Target: an onset of strong absorption of 6.5 eV, within 0.1 eV. Candidates: 10 crystals of three elements. Each is calculated with mBJ in VASP, one at a time. The geometries used here come from a prior HSE06 relaxation.

The following table gives the band gap of every candidate. The values come from earlier calculations.

| candidate | structure | band gap (eV) |
|---|---|---|
| HfGeO3 | cubic perovskite | 2.435 |
| ZrGeO3 | cubic perovskite | 2.329 |
| ZnSiN2 | Pna2_1 | 4.417 |
| LaInO3 | cubic perovskite | 1.796 |
| Sc2Ge2O7 | C2/m | 5.830 |
| Mg5HgO6 | P-6m2 | 0.896 |
| MgSiO3 | R-3 | 8.200 |
| CaHF | P4/nmm | 5.717 |
| GeSnO3 | cubic perovskite | 2.837 |
| LaYO3 | cubic perovskite | 1.846 |

For crystals of three elements, a larger band gap mostly goes with a higher onset of strong absorption. The choice of candidate follows this. First candidate: GeSnO3. Result: 3.9 eV. This is too low. A crystal with a larger band gap is next: CaHF, with 5.717 eV. It gives 6.5 eV. That is within the tolerance, so this crystal is the one sought. The search took two runs.